Our goal is a density of 8.275 g/cm³ for TiCo6Ge6 (P6/mmm), within 0.008 g/cm³, and the setting we can change is the biaxial strain in the (11-20) plane. We find it by running CHGNet 0.3.0 calculations in the chgnet package. To answer this, we work with a short list of settings: -3.6, -2.4, -1.2 and 0 %. No other settings can be used for the runs.

Our first calculation is at 0 %, and the result is 8.236 g/cm³. At this point the result is too low. Here a basic fact helps us: stretching a crystal usually lowers its density. Following it, we choose -1.2 % for the next run and obtain 8.279 g/cm³. We have reached 8.275 g/cm³ within the tolerance, and the search ends here.